Solving for the strain along [001] under uniaxial stress at which Al3PN2 (Cmc2_1) reaches a target volume per atom

Task: find the strain along [001] under uniaxial stress that brings the volume per atom of Al3PN2 (Cmc2_1) to 13.17 Å³. The result may deviate by 0.01 Å³. We compute with CHGNet 0.3.0 in the chgnet package. The available settings are -4.5, -3, -1.5 and 0 %. No others can be used.

We start at 0 %. The result is 13.30 Å³.

The value so far is too high. We know that stretching a crystal usually gives it more volume. The next setting is therefore -1.5 %. It gives 13.21 Å³.

The direction was right, the step too short. We go on to -4.5 %. The value is 13.04 Å³.

The runs at -4.5 % and -1.5 % lie on either side of the target. A run at -3 %, between them, follows. It returns 13.14 Å³.

The search ends without a match. Neighbouring settings -3 % and -1.5 % bracket the target 13.17 Å³. Both results lie outside the tolerance. Setting -3 % comes closest, with 13.14 Å³. Interpolating between the two gives about -2.4 %.